The question here is the biaxial strain in the (111) plane at which AlSb (zinc blende) attains a density of 3.95 g/cm³, within 0.01 g/cm³, and it is answered by calculations with PBE in CP2K. Runs could be performed at 0, +1, +2 and +3 % and at no other settings.

A first calculation at 0 % gives 4.07 g/cm³.

The value so far was too high. Since stretching a crystal usually lowers its density, the next run moved to +2 %, which gave 3.95 g/cm³.

Since this is within the tolerance of the target value, the search was complete after two runs.